This search looks for the pressure at which the minimum direct gap of Cs3Sb2Cl9 (P321) comes to 1.95 eV, within 0.03 eV. Each run uses PBEsol in VASP. Only the values 0, 2, 4, 6 and 8 GPa can be sampled in the calculations.

We start at 0 GPa. The result is 2.22 eV.

Run one used the outermost setting, and the value came out too high. The remaining settings are all on one side. The search moved to 2 GPa. This run gave 2.01 eV.

The last step went the right way but not far enough. The next run is at 6 GPa, further on, and gives 1.79 eV.

From a straight line through the last two points, the target lies at about 3.1 GPa. The run at 4 GPa gives 1.88 eV.

The search stops here with no result within the tolerance. The neighbouring settings 2 GPa and 4 GPa bracket the target of 1.95 eV. The closer one is 2 GPa, at 2.01 eV. A linear estimate between them puts the target at about 2.9 GPa.

All runs described above are listed below in the order they were made.

| pressure (GPa) | minimum direct gap (eV) |
|---|---|
| 0 | 2.22 |
| 2 | 2.01 |
| 6 | 1.79 |
| 4 | 1.88 |